# A crystal of required bulk modulus, sought among crystals of space group Pm-3m

The task is to find, among 9 crystals of space group Pm-3m, one with a bulk modulus of 81.0 GPa to within 5.0 GPa. Candidates are calculated one by one with r2SCAN+rVV10 in VASP. The table below lists the volume per atom for each candidate, taken from earlier calculations.

```
candidate	volume per atom (Å³)
Bi	34.03
Sc3PbB	20.37
LuB6	9.58
LaB6	10.19
Te	31.98
YB6	9.74
LaRh3B	15.36
Se	22.02
NbO	12.43
```

Earlier results for crystals of space group Pm-3m show that those with a larger volume per atom mostly have a lower bulk modulus. This guides the choice of candidate.

The search begins with LuB6, which gives 182.2 GPa.

With the result above the target, Se follows, having a volume per atom of 22.02 Å³, which is larger. Its result is 81.5 GPa.

As the value meets the target of 81.0 GPa within the tolerance, the search ends with this crystal.